### Volume per atom of ZnO (zinc blende) as a function of pressure

Question: at which pressure does the volume per atom of ZnO (zinc blende) reach 11.418 Å³, within 0.050 Å³? We answer this with PBEsol calculations in Quantum ESPRESSO. The list of possible settings is fixed: 0, 5, 10 and 15 GPa. Runs at other settings are not possible.

Starting point: 0 GPa. This gives 11.780 Å³. The last result is too high. The relevant physics is that pressure lowers the volume per atom. 10 GPa lies on the side this suggests. Its result is 11.100 Å³.

A linear estimate from the last two points puts the target near 5.3 GPa. We run 5 GPa, the closest setting. It gives 11.414 Å³. This matches 11.418 Å³ within the tolerance. No further runs are needed.